### The band gap of crystals of three elements: picking a crystal that meets a target

Here is a search problem. Which of these 9 crystals of three elements has a band gap of 2.03 eV to within 0.10 eV? We answer it with Quantum ESPRESSO at the LDA level, one candidate after another. The structures used here were relaxed beforehand with r2SCAN.

Each candidate's mean atomic mass is known in advance and listed here.

```
candidate                   mean atomic mass (u)
AlW2C (P6_3/mmc)                           101.7
LaAlO3 (R-3c)                               42.8
CsHgCl3 (cubic perovskite)                  88.0
Ag3AsSe3 (R3c)                              90.8
TaNb5N6 (P-6)                               60.8
Nb3AlC2 (P6_3/mmc)                          55.0
AlBSb2 (R3m)                                70.3
MgAl2C2 (P-3m1)                             20.5
Sr2ZrO4 (I4/mmm)                            47.2
```

To choose the next candidate, we use a trend from earlier results for crystals of three elements: where the mean atomic mass is higher, the band gap is mostly smaller. As a first try we take Nb3AlC2. The calculated band gap is 0.00 eV. Since the result is too low, LaAlO3 comes next. Its mean atomic mass of 42.8 u is lower. The calculation gives 3.80 eV. A linear estimate from the last two results suggests a mean atomic mass of roughly 48.5 u. We take Sr2ZrO4, whose mean atomic mass of 47.2 u is nearest, and get 3.14 eV. At this point the exercise has a clear outcome. Following the rule, the wanted crystal should have a mean atomic mass from 47.2 u to 55.0 u, but no untried candidate lies in that interval. Of the crystals we did compute, Sr2ZrO4 came nearest, with 3.14 eV. In all, the search took three runs.